Among 8 crystals of space group P3m1 that contain sulfur, a crystal with a band gap of 0.43 eV within 0.06 eV is sought. The candidates are calculated one after another with WC in GPAW 26.7.0. Prior to these calculations, the structures were relaxed with PBEsol.

The mean atomic mass is already known for each candidate and is listed in the following table.

| candidate | mean atomic mass (u) |
|---|---|
| HgSnPbS3 | 103.78 |
| Zn4SeS3 | 54.58 |
| Pb3TeSeS | 143.37 |
| Mn3HgTe2SeS | 91.45 |
| Zn2Hg2SeS3 | 88.39 |
| Mg3HgTe2S2 | 74.10 |
| Cd3HgTe2SeS | 113.01 |
| MgCdSeS | 61.94 |

In earlier results for crystals of space group P3m1 that contain sulfur, crystals with a higher mean atomic mass were mostly found to have a smaller band gap, and this was taken into account in choosing the next candidate.

1. A value of 0.00 eV is found for the first candidate, Mn3HgTe2SeS.
2. This result is too low, so a crystal with a lower mean atomic mass is taken next: Mg3HgTe2S2, with a mean atomic mass of 74.10 u. It gives 0.40 eV.

This crystal is therefore the one that was sought, and the search was concluded after two runs.